### Adjusting the thickness of a film with (100) faces to reach a required mean nearest-neighbour distance of TaW2Si6 (C2/m)

For TaW2Si6 (C2/m), the thickness of a film with (100) faces is sought at which the mean nearest-neighbour distance comes to 2.577 Å (within 0.005 Å). Calculations with r2SCAN in the unnamed code were used for this. Calculations can be carried out at 4, 7.9, 11.9 and 15.8 Å only.

Starting at 4 Å, the result is 2.418 Å. 7.9 Å was taken next, giving 2.544 Å. This follows because the first run, made at an extreme setting, was too low, so only settings on one side were left. The change was in the right direction but too small, so the next run was made further on, at 11.9 Å. This gives 2.562 Å. Moving in the same direction, a run at 15.8 Å was made, since the last step did not go far enough. It yields 2.575 Å. This falls within the tolerance, so the search is complete after four runs.